## Adjusting the density of NbN (rock salt) by pressure

At which pressure does NbN (rock salt) have a density of 8.36 g/cm³, within 0.02 g/cm³? Calculations with PBE in the unnamed plane-wave code provide the answer. The calculations can only be run at the following settings: -2, -1, 0, 3, 7, 15, 30, 50, 75 and 100 GPa.

At 0 GPa, the starting point, the result is 8.22 g/cm³. As pressure raises the density, and the present value is too low, the search moves towards 3 GPa. With this setting we obtain 8.30 g/cm³. A linear estimate based on the last two runs places the target at roughly 5.2 GPa. At 7 GPa, the closest setting we can use, the result is 8.40 g/cm³. The settings 3 GPa and 7 GPa are neighbours in the available range, and the target of 8.36 g/cm³ lies between their results, yet neither result falls within the tolerance. The closer of the two is 7 GPa, with 8.40 g/cm³. A straight line between the two results reaches the target at about 5.4 GPa.